Here the goal is an in-plane stress of 0.99 GPa for CdAgIrSn (P2_1), to within 0.20 GPa, by adjusting the biaxial strain in the (100) plane. I did the calculations with PBE in VASP. The only settings I can do runs at are -1.6, -0.8, +0.8 and +1.6 %.

At +1.6 % the first calculation gives 1.84 GPa.

The result so far is too high, and more stretching needs more tensile stress. That points to −0.8 %, and the run there gave −1.19 GPa.

From a linear estimate on the last two runs, the target should be at about +0.93 %. I went with +0.8 %, the nearest option, and it gives 1.00 GPa.

Since this is within the tolerance, I ended the search here.